This section searches 10 crystals of space group P-43m that contain tin for a Debye temperature of 223.1 K within 20.0 K. Each candidate is calculated in turn with PBEsol in VASP. Previous calculations already determine the volume per atom for every candidate, which the table summarises.

| candidate | volume per atom (Å³) |
|---|---|
| Hf4Ni4GeSn3 | 17.777 |
| Ti4Pt4SnPb3 | 20.163 |
| K4SnTe4 | 40.386 |
| Si7Sn | 21.593 |
| Hf3TiNi4Sn4 | 17.973 |
| Rb4SnS4 | 33.026 |
| Mg4SnN4 | 13.077 |
| SiSn7 | 32.736 |
| SnC7 | 7.960 |
| Ti4Pt4Sn3Pb | 19.667 |

The choice follows a trend from earlier results for crystals of space group P-43m that contain tin: where the volume per atom is larger, the Debye temperature is mostly lower.

The search starts at Mg4SnN4, whose Debye temperature is 635.1 K. We continue with SiSn7, whose volume per atom is larger at 32.736 Å³, because the last result is too high. This yields 218.6 K. This crystal is the one the search looks for, so it ends here.